The task: find the share of Y replaced by Sc at which YSb (rock salt) has a volume per atom of 24.481 Å³, within 0.200 Å³. We use PBEsol in VASP for each run. Only a fixed set of settings can be run: 0, 25, 50, 75 and 100 %.

The first run, at 0 %, gives 28.630 Å³.
The first run sat at one end of the settings, and the value was too high. There is nowhere to go but the other way. So the next run uses 50 %, which gives 26.714 Å³.
We moved in the right direction but fell short. So we go on to 100 %. It gives 24.514 Å³.
That is within the tolerance, so the search stops here.

The following table sums up the runs. Rows follow the order in which they were made.

| share replaced (%) | volume per atom (Å³) |
|---|---|
| 0 | 28.630 |
| 50 | 26.714 |
| 100 | 24.514 |